Sought: the strain along [1-100] under uniaxial stress at which AlBN2 (P3m1) has a bulk modulus of 259.1 GPa, within 0.5 GPa. Calculations with PBEsol in Quantum ESPRESSO 7.5. The available settings are limited to -2.25, -1.5, -0.75 and 0 %.

At 0 %: 252.4 GPa. −0.75 % is tried next, as the first run, made at the outermost setting, came out too low and left settings on one side only. Result: 256.0 GPa. A straight line through the last two results points to about −1.40 %. The nearest setting, −1.5 %, gives 259.4 GPa. That matches 259.1 GPa within tolerance, and the search stops here, after three runs.